### Screening crystals that contain zinc for a target band gap

The goal is a band gap of 1.95 eV, to within 0.10 eV, among 12 crystals that contain zinc. Candidates are calculated one after another with revPBE in ABINIT. Before the property calculations, each structure was relaxed with PBE. The candidates and their known mean atomic mass:

```
candidate    structure  mean atomic mass (u)
MgZnO2            R-3m                 30.42
MgZnO2            Cmmm                 30.42
ZnO           wurtzite                 40.69
MgZn3O4           Pmm2                 35.56
Mg3Zn2CdSe6       P3m1                 65.83
ZnSnN2           P-4m2                 53.03
Mg3Zn2O5          R-3m                 28.37
MgZnO2            P3m1                 30.42
ZnCdSeS            R3m                 72.21
ZnPt            P4/mmm                130.23
ZnHgSeS            R3m                 94.25
MgZnSeS            R3m                 50.18
```

Among crystals that contain zinc, a higher mean atomic mass has mostly gone with a smaller band gap in earlier results, and the search uses this.

Mg3Zn2CdSe6 comes first and gives 1.34 eV.

Below the target. Next is MgZnSeS, whose mean atomic mass is lower at 50.18 u, with a result of 1.96 eV.

This crystal is the one sought, and the search ends here.